HfSiC2 (P6_3mc): setting the band gap by means of the biaxial strain in the (0001) plane

Which biaxial strain in the (0001) plane brings the band gap of HfSiC2 (P6_3mc) to 0.951 eV, within 0.030 eV, was established by successive optB88-vdW calculations with CP2K. The atomic positions and cell shapes had been optimized beforehand with PBEsol. Only the settings -1.6, -0.8, 0, +0.8 and +1.6 % can be examined, as the runs are restricted to these values.

The first calculation, at 0 %, gives 1.082 eV.

The value is too high, but the direction of the required change is not yet known. A calculation at +0.8 % gives 1.223 eV.

A linear estimate based on the two most recent runs places the target near −0.74 %, so the next calculation is made at −0.8 %, the closest available setting. It yields 0.945 eV.

This is close enough to the target of 0.951 eV, and the search ended after three runs.